## Finding the biaxial strain in the (110) plane at which AlRu (CsCl type) reaches a target in-plane stress

The aim of this numerical experiment is to find the biaxial strain in the (110) plane at which the in-plane stress of AlRu (CsCl type) reaches 6.117 GPa, within 0.700 GPa, using HSE06 calculations in the unnamed code. Within the present set of calculations, the setting can take only the values -1.6, -0.8, +0.8 and +1.6 %, and values in between are not accessible.

The first run, at +0.8 %, gives 3.433 GPa. As the current result is too low and more stretching needs more tensile stress, the search continues on the side this indicates, with +1.6 %. That run gives 6.556 GPa. Since this falls inside the tolerance, the search ends, after two runs in total.